At which share of Br replaced by I does the lattice parameter a of Li4BrCl3 (R-3m) come to 3.8112 Å, within 0.0070 Å? We answered this with PBE calculations in GPAW. Only 0, 33.3, 66.7 and 100 % are available as settings for the runs.

The run at 33.3 % gives 3.7487 Å. Since the result is too low, we tried 0 % to see the trend. It gives 3.7059 Å.

The linear estimate is 82 %. The nearest setting we can use is 66.7 %. It gives 3.7909 Å. The target was not yet reached, so we went on to 100 %. It gives 3.8273 Å. 66.7 % and 100 % are adjacent settings, and the target of 3.8112 Å falls between their results. Neither result lies within the tolerance. The search therefore ends without a match. The nearest result is 3.8273 Å, from 100 %. By linear interpolation, the target would be reached near 85 %.